### Search among crystals with the cubic Laves structure for a crystal with a prescribed volume per atom

The aim was to identify, among 11 crystals with the cubic Laves structure, a crystal whose volume per atom equals 12.359 Å³ to within 0.700 Å³. Calculations at the r2SCAN level were run with the unnamed plane-wave code for one candidate at a time. The mean atomic mass, already known for each candidate, is listed in the following table.

<table>
<tr><th>candidate</th><th>mean atomic mass (u)</th></tr>
<tr><td>YRh2</td><td>98</td></tr>
<tr><td>InSe2</td><td>91</td></tr>
<tr><td>ScBi2</td><td>154</td></tr>
<tr><td>WS2</td><td>83</td></tr>
<tr><td>TiCo2</td><td>55</td></tr>
<tr><td>Tl2Br</td><td>163</td></tr>
<tr><td>Fe2Rh</td><td>72</td></tr>
<tr><td>CdRu2</td><td>105</td></tr>
<tr><td>Al2Tl</td><td>86</td></tr>
<tr><td>SrPd2</td><td>100</td></tr>
<tr><td>Y2Ge</td><td>83</td></tr>
</table>

For crystals with the cubic Laves structure, it was found earlier that the volume per atom is mostly larger where the mean atomic mass is higher. This trend is used in selecting candidates.

The calculations began with WS2, whose volume per atom came out as 14.654 Å³.

Since the last result was too high, a candidate with a lower mean atomic mass was taken. For Fe2Rh (72 u), 12.824 Å³ was obtained.

This crystal meets the tolerance and is recorded as the result of the search, which required two runs.